Target for this search: a minimum optical phonon frequency of 95 cm⁻¹, within 6 cm⁻¹, among 12 crystals of space group R3m that contain phosphorus. The candidates are calculated one by one with PBE in VASP. The table below lists the volume per atom of the candidates, taken from previous calculations.

```
candidate   volume per atom (Å³)
B2PN                        8.87
B4P3N                      10.36
In5As3P2                   28.33
AlSbP2                     26.76
AlSbPN                     18.84
KScPBr                     27.15
AlIn4As2P3                 26.44
In4As3P                    28.82
Ga5As4P                    23.14
Al3Ga2AsP4                 21.39
Ti2InNi2P                  15.72
In4AsP2N                   24.48
```

For crystals of space group R3m that contain phosphorus, previous results indicate that the minimum optical phonon frequency is mostly lower when the volume per atom is larger. This is used to order the candidates. Starting with In4AsP2N, the result was 35 cm⁻¹. Too low. Following the rule of thumb, AlSbPN was chosen next for its smaller volume per atom of 18.84 Å³, and it gave 113 cm⁻¹. A linear estimate from the last two results placed the target at a volume per atom of about 20.14 Å³. The nearest candidate left was Al3Ga2AsP4 (21.39 Å³), which gave 60 cm⁻¹. After three runs, no crystal meeting the condition has been found. The results and the search rule together place the volume per atom of the wanted crystal between 18.84 Å³ and 21.39 Å³, a range that no remaining candidate occupies. Nearest to the target of 95 cm⁻¹ was AlSbPN, with 113 cm⁻¹.